Aim of this series: the biaxial strain in the (0001) plane giving NiAu (R-3m) a volume per atom of 14.49 Å³ within 0.02 Å³, found from runs with PBE in VASP 6.6.1. Runs were possible only at -3, -2, -1 and 0 %.

The series began at 0 %, with a result of 14.66 Å³.

The value so far was too high. Since stretching a crystal usually gives it more volume, the next run used -1 %, on the side this pointed to, and gave 14.50 Å³.

This result was close enough to the target of 14.49 Å³, within the tolerance, and the search was finished.